At which biaxial strain in the (10-10) plane would the density of WMoN2 (P3m1) come to 10.667 g/cm³, within 0.010 g/cm³? We answered this with PBE runs in VASP 6.6.1. The search was limited to the settings for which runs were possible, namely -2, -1, 0, +1 and +2 %.

The search began at 0 %, with a result of 10.752 g/cm³. +2 % came next and gave 10.573 g/cm³. It was chosen because the value had been too high and stretching a crystal usually lowers its density. A straight line through the last two runs reached the target at about +0.9 %. The nearest available setting was +1 %, which gave 10.663 g/cm³. This met the target of 10.667 g/cm³ within the tolerance after three runs in total.

For reference, the table gives every run in the order it was made.

| strain (%) | density (g/cm³) |
|---|---|
| 0 | 10.752 |
| 2 | 10.573 |
| 1 | 10.663 |